This memo describes a search for the strain along [010] under uniaxial stress at which ZrTiO4 (Cmmm) has a density of 4.862 g/cm³, with a tolerance of 0.004 g/cm³. The calculations use PET-OMAD-S in UPET. Calculations are available only at the following settings: 0, +0.75, +1.5 and +2.25 %.

The search begins at 0 %, which gives 4.888 g/cm³. The value so far is too high. Since stretching a crystal usually lowers its density, the next run uses +1.5 %, which gives 4.831 g/cm³.

Using a linear estimate from the last two runs, the target lies at about +0.68 %. The nearest available setting, +0.75 %, gives 4.860 g/cm³. The result is close enough to the target, and the search stops after three runs.